Finding the share of Ru replaced by Co that gives AlRu (CsCl type) the density we want

The question was at which share of Ru replaced by Co the density of AlRu (CsCl type) reaches 7.6 g/cm³, within 0.1 g/cm³. I answered it with PBEsol calculations in VASP 6.6.1. Keep in mind that the calculations can only be done at 0, 25, 50, 75 and 100 %.

The run at 100 % came first, with 6.3 g/cm³. Because the starting run was at the edge of the settings and fell short, the candidates narrowed to one side. Running 50 % gave 7.2 g/cm³. A straight line through the last two runs reaches the target at about 28 %. The nearest setting available is 25 %, which gave 7.6 g/cm³. This lands close enough to the target of 7.6 g/cm³, and the search ended after three runs.